The volume per atom of ZrHf4Se10 (P-3m1) is to be brought to 23.6 Å³, within 0.1 Å³, by choosing the biaxial strain in the (0001) plane. Each run is a MACE-MPA-0+D3(BJ) calculation in MACE 0.3.16. Calculations can only be run at the following settings: -1.2, 0, +1.2 and +2.4 %.

A first calculation at 0 % yields 24.0 Å³.

The value so far is too high. Since stretching a crystal usually gives it more volume, the next setting to try is −1.2 %, which gives 23.5 Å³.

The result agrees with the target of 23.6 Å³ within the tolerance, so no further runs are needed.

By interpolation, the setting for exactly 23.6 Å³ is about −0.96 %.